**Which strain along [001] under uniaxial stress gives TiC (rock salt) the wanted uniaxial stress**

Question: which strain along [001] under uniaxial stress brings the uniaxial stress of TiC (rock salt) to 6.5 GPa, within 0.7 GPa? Method: GFN1-xTB in tblite. Only -2, -1, +1 and +2 % can be used as settings.

At +1 %, the first result is 3.4 GPa. So far the result is too low. Since more stretching needs more tensile stress, the search moves to +2 %. The value there is 6.6 GPa. That is within the allowed distance from 6.5 GPa. The search is complete. By interpolation, exactly 6.5 GPa corresponds to about +1.97 %.